This section searches 11 crystals of two elements for a mean nearest-neighbour distance of 1.6954 Å, with a tolerance of 0.0400 Å. We compute the mean nearest-neighbour distance of one candidate after another with PET-MAD-S 1.6 in UPET 0.3.1. We know the mean atomic mass of all candidates in advance, as the table below shows.

```
candidate  structure  mean atomic mass (u)
ZrZn3         I4/mmm                 71.84
InCl            Cmcm                 75.13
Ag3Sn           Pmmn                110.58
CdP2        P4_32_12                 58.12
Cu2S           Pn-3m                 53.05
NbP          WC type                 61.94
Si5C7             Cm                 18.71
Ge3N4          Fd-3m                 39.13
Ta2S5           Pbam                 74.60
TcN            Pm-3m                 55.50
Al4C3           R-3m                 20.57
```

Within crystals of two elements, a crystal with a higher mean atomic mass mostly also has a larger mean nearest-neighbour distance, according to earlier results. The choice of the next candidate rests on this.

The search starts with NbP. Its mean nearest-neighbour distance is 2.5450 Å.

We are above the target and move to Si5C7, whose mean atomic mass of 18.71 u is lower. This gives 1.6995 Å.

With this crystal the search reaches its goal. It takes two runs in all.